We look for the strain along [001] under uniaxial stress at which WSi2 (I4/mmm) has a maximum zone-centre phonon frequency without LO shift of 468 cm⁻¹, within 3 cm⁻¹, using PET-MAD-S 1.6 in UPET. Only the settings -3.6, -2.4, -1.2 and 0 % are available for runs.

The first run, at 0 %, gives 447 cm⁻¹.

An extreme setting was used first, and the result was too low. The remaining candidates all lie on one side of it. Next is -2.4 %, with a result of 477 cm⁻¹.

From the last two runs, a linear estimate places the target at about -1.7 %. At -1.2 %, the nearest available setting, we obtain 461 cm⁻¹.

Between -2.4 % and -1.2 % the result crosses the target of 468 cm⁻¹, yet neither setting is close enough. The best we can offer is -1.2 %, which gives 461 cm⁻¹. Interpolating linearly between the two gives an estimate of about -1.7 %.